We are looking among 8 crystals that contain bismuth for one with a band gap of 1.492 eV, give or take 0.080 eV. Each candidate is calculated separately with LAK in VASP. The atoms sit where a prior PBE relaxation put them. For all candidates the mean atomic mass is known in advance:

\begin{tabular}{lrr}
\hline
candidate & structure & mean atomic mass (u) \\
\hline
DyBi & rock salt & 185.74 \\
TaBiO4 & P-4m2 & 75.65 \\
Hg2Bi & P6/mmm & 203.39 \\
LuAlBi2O6 & P4/mmm & 71.59 \\
Hg3BiAs & Cmme & 177.13 \\
ScFeBi2O6 & R3 & 61.48 \\
BiSb & P2\_1/m & 165.37 \\
AlFeBi2O6 & R3 & 59.68 \\
\hline
\end{tabular}

Among crystals that contain bismuth, a higher mean atomic mass has mostly gone with a smaller band gap in earlier results. That guides which candidate we try.

Starting with DyBi, we get 0.000 eV. The result falls short, so we pick TaBiO4, whose mean atomic mass is lower at 75.65 u. We get 1.529 eV. That is close enough to 1.492 eV. This crystal is the answer, and the search took two runs.